# Which of the crystals that contain aluminium has the wanted minimum direct gap

Among 10 crystals that contain aluminium, which one has a minimum direct gap of 0.5 eV (within 0.1 eV)? We compute candidates singly with LDA in SIESTA.

We start from the formation energy of the candidates, which earlier calculations provide and the following table shows.

| candidate | formation energy (eV/atom) |
|---|---|
| InAlSb2 (Pmc2_1) | −0.1168 |
| LiAl2AgSe4 (I-4) | −0.8451 |
| AlGaIn3P5 (R3m) | −0.2971 |
| ScAlO3 (I4/mcm) | −3.7085 |
| Al8Te3Se3S2 (Pm) | −0.6399 |
| SrHfAl2O6 (P4/mmm) | −3.4830 |
| Al4As3P (Amm2) | −0.5196 |
| LiAlC2O6 (R-3) | −2.2641 |
| Al3Ga3WO12 (R3) | −2.7101 |
| Sc2AlN3 (Immm) | −2.2384 |

Among crystals that contain aluminium, a higher formation energy mostly goes with a smaller minimum direct gap, according to earlier results. This guides our choice of candidates.

We start with AlGaIn3P5, which gives 0.8 eV.

That is too high, so we take a crystal with a higher formation energy: InAlSb2, with −0.1168 eV/atom. It gives 0.6 eV.

The result satisfies the target 0.5 eV, so the search ends here. It takes two runs.